For HfTiSi3Ge (C2), we look for the strain along [100] under uniaxial stress at which the density comes to 6.992 g/cm³, allowing a deviation of 0.005 g/cm³. Each run uses PET-OMAD-S in UPET 0.3.1. Calculations are available only at the following settings: -1, -0.5, 0, +0.5 and +1 %.

Starting at 0 %, the calculation yields 6.946 g/cm³. The value so far is too low. Because stretching a crystal usually lowers its density, the next setting should lie on the side this indicates, so we try -0.5 %. It gives 6.971 g/cm³.

Fitting a straight line to the last two results puts the target at roughly -0.92 %. Running at -1 %, the nearest setting, gives 6.995 g/cm³. We have reached the target of 6.992 g/cm³ within the tolerance, so we stop.